The task: find the strain along [010] under uniaxial stress at which Y2TaNbO8 (C2) has a density of 6.31 g/cm³, give or take 0.01 g/cm³. Calculations with PBE, run in GPAW 26.7.0, will answer it. Before you choose, check which settings are available. The calculations exist only for -3, -1.5, 0, +1.5 and +3 %.

As a first run, we take 0 %. This gives 6.43 g/cm³.

So far the value is too high. Since stretching a crystal usually lowers its density, the next setting should lie on the side this points to, so we try +1.5 %. It gives 6.38 g/cm³.

Using a straight line through the two latest results, the estimate is about +3.6 %. The closest setting we can use is +3 %, and it yields 6.32 g/cm³.

That is within the tolerance of the target, so the search is finished.